In this example we ask which of 10 crystals of space group P4_2/mmc has a density of 6.465 g/cm³, within 0.200 g/cm³. The density is calculated for one candidate at a time, using PBE in VASP.

Before we begin, we collect the known values of mean atomic mass for all candidates in a table.

| candidate | mean atomic mass (u) |
|---|---|
| Ga2GeO2 | 49 |
| MgBeI4 | 90 |
| MgSnO2 | 44 |
| TeO | 72 |
| Si2Br | 45 |
| Ca2ScC | 34 |
| Si2Se | 45 |
| Be3Cl | 16 |
| Zr2BiN2 | 84 |
| S | 32 |

Among crystals of space group P4_2/mmc, a higher mean atomic mass has mostly gone together with a higher density in earlier results. This helps us decide which candidate to try next. Our starting candidate is S, whose density is found to be 1.489 g/cm³. The result falls short of the target. Following the rule of thumb, we move to a higher mean atomic mass and calculate Zr2BiN2, whose mean atomic mass is 84 u. The result is 7.714 g/cm³. A linear estimate from the last two results suggests a mean atomic mass of roughly 74 u. Among those left, TeO is the nearest, at 72 u. Its result is 6.236 g/cm³. At this point the search has no crystal to propose. With 6.465 g/cm³ as the goal, the results so far and the rule we followed indicate a mean atomic mass between 72 u and 84 u for the wanted crystal. None of the remaining candidates has a value in that range. For reference, the closest result was that of TeO, at 6.236 g/cm³.